This section shows how to search a set of 12 crystals that contain gallium for a minimum direct gap of 2.994 eV, within 0.100 eV. The minimum direct gap of each candidate is calculated in turn with PBEsol in FLEUR. It should be mentioned that the crystal structures were taken from an earlier relaxation with PBE.

The following table lists the known mean atomic mass of each crystal.

| candidate | structure | mean atomic mass (u) |
|---|---|---|
| GaInAg2S4 | I-4 | 66.1 |
| LiGaF4 | R-3m | 25.4 |
| Al3GaS6 | R3 | 34.3 |
| GaBi3O6 | R3 | 79.3 |
| YAl2GaN4 | Cmmm | 33.6 |
| Al2GaInO6 | R3 | 33.5 |
| Al2GaInN4 | P3m1 | 36.8 |
| YScGa2N4 | R3m | 41.2 |
| LuAlGa2O6 | R3 | 43.7 |
| Ga2O3 | R-3c | 37.5 |
| Ga2S3 | R-3 | 47.1 |
| GaAlSb2 | Pmc2_1 | 85.1 |

Within crystals that contain gallium, earlier results show that the minimum direct gap is mostly smaller when the mean atomic mass is higher. This observation guides the choice that follows.

For the first run we choose Al3GaS6, and obtain 2.030 eV. This is too low, so we next choose a crystal with a lower mean atomic mass: LiGaF4, whose mean atomic mass is 25.4 u. It gives 4.629 eV. Assuming a straight line through the two most recent points, the target should correspond to a mean atomic mass of about 31.0 u. We therefore calculate Al2GaInO6, whose mean atomic mass of 33.5 u is closest, and obtain 3.040 eV. This meets the target: Al2GaInO6 gives 3.040 eV. The search required three runs.